**Setting biaxial strain in the (001) plane to reach a chosen density in ScHf2Nb (Pmm2)**

The aim is to find the biaxial strain in the (001) plane at which ScHf2Nb (Pmm2) attains a density of 10.193 g/cm³ (tolerance 0.020 g/cm³). Calculations with PBEsol in GPAW 26.7.0 are used to answer this. Results can be obtained at -3, -2, -1 and 0 %. Intermediate or additional settings are not available.

The first run, at 0 %, gives 9.882 g/cm³. At this stage the result is too low. It is known that stretching a crystal usually lowers its density. The search therefore moves to -1 %, where the value is 9.980 g/cm³. From the last two runs, a linear estimate puts the target at approximately -3.2 %. The nearest setting that can be used is -3 %, which gives 10.201 g/cm³. This meets the target within the tolerance. The search concludes after three runs.